It is to be determined at which biaxial strain in the (100) plane the volume per atom of ZnCdMo2O8 (P2) reaches 12.19 Å³, within 0.02 Å³. This is answered by calculations with PET-OMat-S in UPET. Calculations can be performed only at -0.8, 0, +0.8 and +1.6 %.

The initial setting is +0.8 %, for which the calculation gives 12.36 Å³.

The value obtained so far is too high. Since stretching a crystal usually gives it more volume, the next run is made with -0.8 %, which gives 12.14 Å³.

The target lies between the results at -0.8 % and +0.8 %, so the next run is made at 0 %, between these two settings. It gives 12.25 Å³.

Neither -0.8 % nor 0 % gives a result within the tolerance, although the target of 12.19 Å³ lies between their results and no setting exists between them. The nearest result is 12.14 Å³, obtained for -0.8 %. By straight-line interpolation, the target would be reached at about -0.44 %.

The table below lists each run described above, in the order of execution.

| strain (%) | volume per atom (Å³) |
|---|---|
| 0.8 | 12.36 |
| -0.8 | 12.14 |
| 0 | 12.25 |